# How the biaxial strain in the (001) plane controls the volume per atom of Ti5Nb (Pmm2)

The target is a volume per atom of 16.29 Å³ for Ti5Nb (Pmm2), with a tolerance of 0.03 Å³. The setting to be varied is the biaxial strain in the (001) plane. All runs use PET-OMAD-S in UPET. Calculations are available only at the following settings: -3, -2, -1 and 0 %.

We begin at −1 %. The result is 16.47 Å³.

So far the result is too high. It is known that stretching a crystal usually gives it more volume. The search therefore moves to −2 %. The value there is 16.27 Å³. This meets the target. At −2 %, the value is 16.27 Å³, close enough to 16.29 Å³. The search took two runs.